Suppose we need the band gap of YTaO4 (P2/c) to be 3.934 eV, within 0.004 eV. Calculations with PBEsol in Quantum ESPRESSO 7.5 tell us which biaxial strain in the (100) plane achieves this. Calculations are available only at the following settings: -3, -1.5, 0, +1.5 and +3 %.

The search opens with a run at 0 %, which gives 4.008 eV. The value is above the target, but a single run does not show the direction, so we try −3 % next and obtain 3.933 eV. This is close enough to 3.934 eV to end the search, which took two runs in total.